This study identifies, by calculation, the strain along [100] under uniaxial stress required for the band gap of ScAlIn2N4 (Cm) to equal 1.356 eV within 0.007 eV. All runs use WC as implemented in SIESTA 5.4.2. Runs are available exclusively at -2, -1, 0, +1 and +2 %, and no intermediate settings were examined.

The search begins at +2 %, where the value is 1.240 eV. With the extreme setting yielding an insufficient value in the first run, the remaining candidates all lie on a single side. The subsequent calculation at +1 % returns 1.279 eV.

A linear estimate from the two latest runs gives approximately −1.0 %. Running at the nearest available setting, −1 %, yields 1.352 eV. As this matches 1.356 eV within the tolerance, the procedure is complete after three runs.